### Finding the strain along [1-100] under uniaxial stress at which Cd8SeS7 (P3m1) reaches a given band gap

At which strain along [1-100] under uniaxial stress does the band gap of Cd8SeS7 (P3m1) come to 0.84 eV, within 0.01 eV? This is found out here by a series of calculations with PBEsol+D3(BJ), carried out in SIESTA 5.4.2. The choice of settings is limited, since a run can be set up only at 0, +1.5, +3 and +4.5 %.

First, the calculation is run at +3 %, giving 0.78 eV.
This value is too low. From a single run it cannot be told in which direction to go, so a second run is made at +4.5 %. It gives 0.72 eV.
A linear estimate from the last two runs puts the target at about +1.5 %. Since the nearest setting that can be used is +1.5 %, the next run is made there. It gives 0.84 eV.
The result is close enough to the target, 0.84 eV, and no further runs are needed. In total, three runs were made.